I want the volume per atom of Ga3AsN2 (I-4m2) to come to 14.87 Å³, within 0.04 Å³, and I search for the biaxial strain in the (100) plane that achieves this with PBE calculations in SIESTA. Runs are available at -4.5, -3, -1.5 and 0 % and at no other setting.

My first run, at -4.5 %, gives 14.60 Å³. The value so far is too low. Since stretching a crystal usually gives it more volume, I know which side to search on, and I try -3 % next. It gives 14.85 Å³. That is within the tolerance, which ends the search.